I search for the biaxial strain in the (0001) plane that brings the volume per atom of NiAs (NiAs type) to 14.33 Å³ ± 0.02 Å³, calculating with r2SCAN in VASP 6.6.1. I can run calculations only at the following settings: 0, +0.75, +1.5 and +2.25 %.

At 0 %, the result is 14.07 Å³.

The value so far is too low. Since stretching a crystal usually gives it more volume, I moved to +1.5 %, which gives 14.32 Å³.

That is within the tolerance, so the search ends here.